Which of these 11 crystals of space group C2/m reaches a bulk modulus of 36.96 GPa (within 1.00 GPa)? We check one candidate after another with r2SCAN+rVV10 calculations in the unnamed code. We start from the mean nearest-neighbour distance of the candidates, which earlier calculations have already provided.

| candidate | mean nearest-neighbour distance (Å) |
|---|---|
| GePb3Se4 | 2.65 |
| Ba2SiN2Cl2 | 2.36 |
| In2Ag3BiO6 | 2.11 |
| HfPt3Se8 | 2.53 |
| PbSbS2Br | 2.72 |
| SnPb3Se4 | 2.75 |
| MnSnSe4 | 2.55 |
| MgCdH4O4 | 1.21 |
| MnI2 | 2.89 |
| VSnSe4 | 2.57 |
| Sr2SiN2Cl2 | 2.25 |

In earlier results for crystals of space group C2/m, the crystals with a lower bulk modulus were mostly the ones with a larger mean nearest-neighbour distance, so we use the mean nearest-neighbour distance to guide the search. Starting with SnPb3Se4, we get 24.18 GPa. That is too low, so we pick a crystal with a smaller mean nearest-neighbour distance next: HfPt3Se8, whose mean nearest-neighbour distance is 2.53 Å. It gives 36.49 GPa. So this crystal matches within the tolerance, and the search stops here.